### Finding the biaxial strain in the (0001) plane at which WMoSeS3 (P3m1) reaches a target volume per atom

At which biaxial strain in the (0001) plane does the volume per atom of WMoSeS3 (P3m1) reach 19.3 Å³, within 0.1 Å³? We answer this with optB88-vdW calculations in CP2K. We can only run the calculation at -1, 0, +1 and +2 %. No other settings are available.

We begin with 0 % and obtain 19.0 Å³. With the value too low, and knowing that stretching a crystal usually gives it more volume, we choose +2 %. This run gives 19.6 Å³. The linear estimate from the last two runs is about +1.0 %. The closest setting we can use is +1 %. There the result is 19.3 Å³. The result lies within the tolerance of the target value. We stop.